Calculations with r2SCAN in the unnamed code are used to determine the biaxial strain in the (001) plane at which the volume per atom of Al3CuP2Se2 (P-4m2) equals 21.252 Å³, within 0.030 Å³. Only a limited set of settings is available for the calculations, namely -1, 0, +1 and +2 %.

A starting value of 21.062 Å³ is obtained at 0 %. The next setting is fixed by the observation that stretching a crystal usually gives it more volume. As the present value is too low, the run is made at +2 %. It gives 21.422 Å³. The linear estimate from the last two runs is about +1.1 %. Since +1 % is the nearest available setting, it is chosen, and it gives 21.247 Å³. This value is accepted, as it lies within the tolerance of the target.